# Search among crystals that contain zirconium for a wanted formation energy

The task was to find which of 12 crystals that contain zirconium had a formation energy of -2.99 eV/atom, within 0.08 eV/atom. The formation energy was calculated with MACE-MPA-0 in MACE 0.3.16 for one candidate at a time.

For each candidate, the volume per atom was available from previous calculations. These values are listed here.

| candidate | structure | volume per atom (Å³) |
|---|---|---|
| Sr2ZrSnS2O4 | I4/m | 17.125 |
| ZrHf2TiO8 | I-4 | 11.228 |
| CaZr2PbO6 | Pmm2 | 15.046 |
| ZrHf5N6 | P4/mmm | 11.749 |
| ZrCu2Au | Heusler | 15.806 |
| ZrSO | P4/nmm | 13.927 |
| Zr7HfN8 | C2/m | 12.169 |
| Zr3HfSi4S4 | I4mm | 16.727 |
| ZrHfSnPb3O9 | Cm | 14.758 |
| Zr3VN4 | Cmmm | 11.447 |
| ZrHf2GeO8 | Amm2 | 11.271 |
| Zr2HfTiSe8 | P-4m2 | 23.561 |

For crystals that contain zirconium, earlier results had shown that the volume per atom and the formation energy mostly rose together, with a larger volume per atom giving a higher formation energy. We relied on this when choosing.

The search began with ZrSO. Its formation energy was calculated as -2.51 eV/atom. Because the last result was too high, Zr7HfN8, with a smaller volume per atom of 12.169 Å³, was calculated next and gave -1.76 eV/atom. Zr7HfN8 did not follow the rule of thumb, and its result ended further from the target. The volume per atom therefore did not fully decide the outcome, and we carried on. Because the last result was too high, ZrHf2TiO8, with a smaller volume per atom of 11.228 Å³, was calculated next and gave -3.51 eV/atom. The last two results, joined by a straight line, suggested a volume per atom of about 11.508 Å³. The next run was therefore for Zr3VN4, at 11.447 Å³, and gave -1.50 eV/atom. With the result too high, we chose ZrHf2GeO8, whose volume per atom of 11.271 Å³ was smaller. Its calculation gave -3.06 eV/atom. This crystal met the requirement, and no further candidates were checked.